## Setting the mean nearest-neighbour distance of NiAs (NiAs type) by varying the pressure

At which pressure does the mean nearest-neighbour distance of NiAs (NiAs type) reach 2.402 Å, within 0.002 Å? Calculations with PBEsol in SIESTA answer this. Runs can only be done at 0, 2.5, 5 and 10 GPa. Nothing in between is available.

We start at 0 GPa and obtain 2.425 Å. The value so far is too high. Since pressure usually brings the atoms closer together, the next run moves to 2.5 GPa, which gives 2.413 Å. A straight line through the last two runs reaches the target at about 4.8 GPa. The nearest available setting is 5 GPa, which gives 2.402 Å. The target of 2.402 Å is met within the tolerance, and the search finishes after three runs.